### Setting the in-plane stress of FeCoB (Ima2) by variation of biaxial strain in the (001) plane

Target: in-plane stress of FeCoB (Ima2) equal to -8.9 GPa, within 0.8 GPa. The biaxial strain in the (001) plane needed is found from MACE-MPA-0 calculations in MACE. The available settings are limited to -1.6, -0.8, +0.8 and +1.6 %.

Run 1, at -0.8 %: -4.0 GPa. The value so far is too high. Since more stretching needs more tensile stress, the next setting was taken on the side this indicates: -1.6 %, which gave -8.3 GPa. The value is within the tolerance, and the search was stopped here, after two runs.